# Finding the biaxial strain in the (110) plane that gives Al2CdS4 (I-4) a chosen band gap

Using rev-vdW-DF2 in CP2K 2026.2, we vary the biaxial strain in the (110) plane for Al2CdS4 (I-4) until its band gap comes to 2.68 eV, within 0.01 eV. Runs are possible only at the following settings: -1, 0, +1 and +2 %.

The first run, at 0 %, gives 2.74 eV.

Too high so far, and with one point the direction is unknown. The run at +2 % gives 2.58 eV.

A straight line through the two latest results hits the target at about +0.8 %. The closest setting is +1 %, with a result of 2.68 eV.

That is close enough to the target of 2.68 eV, and the search stops.